**Looking for the strain along [110] under uniaxial stress that gives K2TaSbO6 (P4/mmm) the wanted density**

Goal for K2TaSbO6 (P4/mmm): find the strain along [110] under uniaxial stress at which its density reaches 6.175 g/cm³, within 0.005 g/cm³. We calculate this with PBEsol in VASP 6.6.1. The available settings are limited to 0, +1, +2 and +3 %, and the answer must be sought among these.

The first run, at 0 %, gives 6.271 g/cm³. +2 % is the next setting to try, since the current value is too high and stretching a crystal usually lowers its density. It comes out at 6.207 g/cm³.

A straight line through the last two runs hits the target at about +3.0 %. The nearest available setting is +3 %, which gives 6.174 g/cm³. That matches 6.175 g/cm³ within the tolerance. Search finished.